## Matching a required linear thermal expansion coefficient at 300 K within crystals of two elements

Sought: one of 14 crystals of two elements with a linear thermal expansion coefficient at 300 K of 8.9 ×10⁻⁶/K, within 0.5 ×10⁻⁶/K. Candidates are calculated one at a time with LDA in VASP.

Earlier calculations provide the Debye temperature listed below for each candidate.

```
candidate    structure  elastic Debye temperature (K)
SrSe         rock salt                            276
AlN          rock salt                           1231
TiN          rock salt                            962
SiGe       zinc blende                            454
SrTe         rock salt                            217
BeSe       zinc blende                            461
CaCl2         fluorite                            299
ScS          rock salt                            532
Be5Pt            F-43m                            760
HgF2          fluorite                            209
ZnO        zinc blende                            399
MnFe            P4/mmm                            663
KW3              Fm-3m                            257
PbSe         rock salt                            211
```

For crystals of two elements, earlier results link a higher Debye temperature to a smaller linear thermal expansion coefficient at 300 K in most cases. The choice follows this rule. First candidate: TiN. Its linear thermal expansion coefficient at 300 K comes out as 6.1 ×10⁻⁶/K. The value falls short of the target, so the next candidate has a lower Debye temperature. MnFe, at 663 K, gives 8.8 ×10⁻⁶/K. That is close enough to the target, and this crystal is the one looked for.